The question here is at which thickness of a film with (11-20) faces the band gap of HgCdTe2 (P3m1) reaches 1.959 eV, within 0.050 eV. We answer it with PBEsol calculations in GPAW 26.7.0. The available settings are 4.6, 6.9, 9.2 and 11.5 Å, and no others can be run.

We start at 9.2 Å and get 1.210 eV. That falls short of the target. To see which way to go we need a second run, at 6.9 Å, and it gives 1.463 eV. The step helped but did not get us there, so we push on to 4.6 Å, which gives 1.948 eV. This falls inside the tolerance, so the search is finished.